At what pressure does the volume per atom of WS3 (P6/mmm) reach 25.16 Å³, within 0.09 Å³? We answer this with PET-OMAD-S calculations in UPET. Calculations can only be run at the following settings: 0, 2, 4 and 6 GPa.

At 0 GPa the result is 26.99 Å³. The value so far is too high. Since pressure lowers the volume per atom, the next run uses 2 GPa, which gives 26.31 Å³. From the last two runs, a linear estimate gives roughly 5.4 GPa. The run at 6 GPa, the closest available, yields 25.15 Å³. Close enough to 25.16 Å³, so the search is complete.